The question addressed here is what biaxial strain in the (001) plane gives CdCu2GeTe4 (I-4) a density of 5.774 g/cm³, within 0.010 g/cm³. It is answered by a sequence of SevenNet-l3i5 calculations in SevenNet. Calculations are available only at the following settings: -4.5, -3, -1.5 and 0 %.

At -1.5 %, the initial calculation yields 5.830 g/cm³. So far the result is too high. It is known that stretching a crystal usually lowers its density. The search therefore moves to 0 %, which yields 5.771 g/cm³. The deviation from the target is within the tolerance, and the search stops here. An interpolation between the calculated points places the exact value of 5.774 g/cm³ at roughly -0.08 %.